# Matching a wanted formation energy within a set of crystals of space group R-3m

We looked for a crystal with a formation energy of −2.403 eV/atom, within 0.070 eV/atom, among 9 crystals of space group R-3m. Each candidate was calculated in turn with PBE in Quantum ESPRESSO.

The table below lists the mean nearest-neighbour distance of the candidates, taken from earlier calculations.

```
candidate	mean nearest-neighbour distance (Å)
HfTa2Nb2C5	2.24
Cu3Rh	2.57
HgSbSe2	2.95
AlMo	2.78
LiCoO2	1.98
Ga5Co2Ru3	2.51
Zn7Te6Se	2.83
Mg4MnO5	2.14
ZrTi4N5	2.15
```

Among crystals of space group R-3m, a larger mean nearest-neighbour distance had mostly gone with a higher formation energy in earlier results. The choice of candidates followed this trend.

The search began with Zn7Te6Se, which gave −0.194 eV/atom. The value lay above the target. The next candidate therefore had a smaller mean nearest-neighbour distance: Mg4MnO5, with 2.14 Å, which gave −2.397 eV/atom. It was thus the crystal that had been looked for, with a result matching the target of −2.403 eV/atom.